Matching a wanted formation energy within a set of crystals of four elements

The task is to find a crystal with a formation energy of -0.64 eV/atom, within 0.09 eV/atom. There are 9 crystals of four elements to choose from. We calculate them one by one with PBEsol in Quantum ESPRESSO. Earlier calculations give the volume per atom of each candidate. The table below lists them.

| candidate | structure | volume per atom (Å³) |
|---|---|---|
| LiZn5O3F5 | R3m | 11.35 |
| La2TaNbO8 | C2 | 13.50 |
| Al4Ga2SbAs5 | P3m1 | 23.79 |
| MgZn8CdSe10 | Pm | 23.21 |
| BaAl2SnO6 | I-42m | 10.95 |
| Nb2CoCuSn2 | P3m1 | 16.44 |
| TaWMoN3 | P3m1 | 10.22 |
| Ca2NbSbTe6 | P-3m1 | 33.66 |
| ZnCdSiO4 | I2_12_12_1 | 12.48 |

The volume per atom helps us here. In earlier results for crystals of four elements, crystals with a larger volume per atom mostly also had a higher formation energy.

We begin with ZnCdSiO4 and obtain -1.96 eV/atom. The value is below the target. Next comes MgZn8CdSe10, whose volume per atom is larger at 23.21 Å³. The result is -0.69 eV/atom. The result is close enough to -0.64 eV/atom, and the search stops here.